Calculations with PBEsol, performed with Quantum ESPRESSO 7.5, are used to establish at which pressure the band gap of SrTiO3 (P4mm) comes to 1.90 eV within 0.01 eV. The settings open to calculation are restricted to 0, 5, 10, 15 and 20 GPa.

The first run, at 0 GPa, gives 1.86 eV.

The first run was made at the outermost setting available, and the value it gave lies below the target. Only settings on one side therefore remain, and the next run is made at 5 GPa, which gives 1.90 eV. This value lies within the tolerance of the target, so the search is concluded after two runs.